Here we search among 9 films that contain silicon for a crystal with a work function of 3.39 eV, give or take 0.07 eV. Each candidate is calculated separately with LDA in VASP. The mean nearest-neighbour distance of each candidate is already known from earlier calculations, and the table below lists it.

```json
[
  {"candidate": "PdSi(001)", "crystal structure": "Pnma", "film": "9.1 Å", "mean nearest-neighbour distance (Å)": 2.4019},
  {"candidate": "Ni2SiGe(001)", "crystal structure": "P2_1", "film": "4.6 Å", "mean nearest-neighbour distance (Å)": 2.3080},
  {"candidate": "Co3NiSi2(010)", "crystal structure": "P2_1/m", "film": "7.3 Å", "mean nearest-neighbour distance (Å)": 2.2563},
  {"candidate": "Co2NiSi6(110)", "crystal structure": "Immm", "film": "9.2 Å", "mean nearest-neighbour distance (Å)": 2.2766},
  {"candidate": "Ru5Si3(100)", "crystal structure": "Pbam", "film": "7.8 Å", "mean nearest-neighbour distance (Å)": 2.3928},
  {"candidate": "CoNiSi4(001)", "crystal structure": "C2/m", "film": "6.4 Å", "mean nearest-neighbour distance (Å)": 2.2680},
  {"candidate": "AlMoSi(001)", "crystal structure": "–", "film": "8 Å, Al at the surface", "mean nearest-neighbour distance (Å)": 2.5737},
  {"candidate": "SrSi(100)", "crystal structure": "Cmcm", "film": "9.4 Å", "mean nearest-neighbour distance (Å)": 2.7822},
  {"candidate": "SiPbO4(100)", "crystal structure": "Pmn2_1", "film": "7.5 Å", "mean nearest-neighbour distance (Å)": 1.8581}
]
```

Earlier work on films that contain silicon shows a trend that helps here, since a larger mean nearest-neighbour distance tends to come with a smaller work function. Following this trend, we can pick the next candidate more sensibly. To get started, we calculate Co3NiSi2(010) and obtain 5.19 eV. This is too high, so we next try a crystal with a larger mean nearest-neighbour distance: SrSi(100), whose mean nearest-neighbour distance is 2.7822 Å. It gives 3.35 eV. That is close enough to 3.39 eV, which makes this crystal the one we wanted. We needed two runs to find it.